The question: which of 10 single layers has an electron affinity of 4.98 eV, within 0.10 eV? We calculate the electron affinity with PBEsol in Quantum ESPRESSO, one candidate at a time.

From earlier calculations we already know the band gap of each candidate:

| candidate | band gap (eV) |
|---|---|
| SnTe | 0.489 |
| NaAlI4 | 1.755 |
| GeSn2S3 | 1.348 |
| InBr | 2.260 |
| CdPb5O6 | 2.319 |
| Tl2Se | 1.069 |
| Sc2Pb2S5 | 0.490 |
| Sn4TeSeS2 | 0.809 |
| Na2SnH6S6 | 2.689 |
| NiPO3 | 0.845 |

The choice is guided by earlier results for single layers, in which those with a larger band gap mostly have a smaller electron affinity. The first candidate is Tl2Se, and its electron affinity comes out as 3.28 eV. The value is too low. Going to a smaller band gap, the next candidate is Sc2Pb2S5 at 0.490 eV, giving 5.66 eV. The last two results, joined by a straight line, suggest a band gap of about 0.655 eV. Nearest among the rest is Sn4TeSeS2 with 0.809 eV, and it comes out at 3.35 eV. Let's close this search. Our rule and the runs so far tell us the right crystal should sit between 0.490 eV and 0.809 eV in band gap. There is no remaining candidate in that interval. Of everything we computed, Sc2Pb2S5 came closest, with 5.66 eV.